## Screening crystals that contain vanadium for a chosen value of the mean nearest-neighbour distance

To find which of 13 crystals that contain vanadium reaches a mean nearest-neighbour distance of 2.46 Å within 0.03 Å, the candidates are calculated one by one with MACE-MPA-0+D3(BJ) in MACE 0.3.16.

Already known for all candidates, the mean atomic mass is collected in the table below.

```
candidate      structure  mean atomic mass (u)
VP2O7               P2_1                 22.49
CaTaVO6            F-43m                 40.88
VAg3O4             I-42m                 54.82
Cs2SrV4O12        P4/mmm                 39.43
VSnS4               P3m1                 49.65
VCu3O4             I-42m                 38.20
MgV2O6              Amm2                 24.69
TaVO5             P2_1/m                 44.56
VGaC2               P3m1                 36.17
Hf2TiVO8              Cm                 48.65
MgTaVO6             Amm2                 39.13
VFeSb       half-Heusler                 76.18
LuVO4             I4_1/a                 48.32
```

Earlier results for crystals that contain vanadium show that those with a higher mean atomic mass mostly have a larger mean nearest-neighbour distance. This guides the choice among the candidates. First, TaVO5 is calculated, giving a mean nearest-neighbour distance of 1.81 Å. Next comes VFeSb, chosen for its higher mean atomic mass of 76.18 u because the last result was too low, and it yields 2.48 Å. Here the tolerance is met, and this crystal is the one that was looked for.